For Sb2Se3 (Pnma), I searched for the biaxial strain in the (100) plane that sets its band gap to 0.609 eV, within 0.030 eV, using PBE+D3(BJ) in Quantum ESPRESSO. The settings available to me were limited to -4.5, -3, -1.5 and 0 %.

I started at 0 % and got 0.824 eV. At the edge of the available range, the first setting gives a value above the target. The search is thus restricted to one side. Setting -1.5 % is tried next and yields 0.608 eV. That is close enough to the target of 0.609 eV, so the search ends after two runs. Between the runs, an interpolation puts the exact value of 0.609 eV at roughly -1.49 %.